# Finding a wanted minimum direct gap among crystals of space group Fm-3m that contain oxygen

Using LAK in VASP, I calculate the minimum direct gap of one candidate at a time until one of 11 crystals of space group Fm-3m that contain oxygen reaches 0.42 eV, within 0.06 eV. The following table lists the formation energy for every candidate, as known from earlier calculations.

```
candidate  formation energy (eV/atom)
K2WSnO6                        -2.268
Na2TaNbO6                      -2.895
Ca2ZrHfO6                      -3.522
Ba2ZrTiO6                      -3.562
Ca2ZrPbO6                      -2.583
Sr2TiSnO6                      -3.033
Sr2SnPbO6                      -2.207
Li2TaNbO6                      -2.802
Ba2TiSnO6                      -3.011
Ba2YTaO6                       -3.553
Ca2TiSnO6                      -2.918
```

Within crystals of space group Fm-3m that contain oxygen, the earlier data show that a higher formation energy usually means a smaller minimum direct gap. This guides which crystal I look at next.

The first candidate is Sr2TiSnO6. Its minimum direct gap comes out as 3.58 eV. Too high, so the next candidate should have a higher formation energy. I pick Sr2SnPbO6, with -2.207 eV/atom, which gives 0.39 eV. With this crystal I have found the one with 0.42 eV, after two runs in all.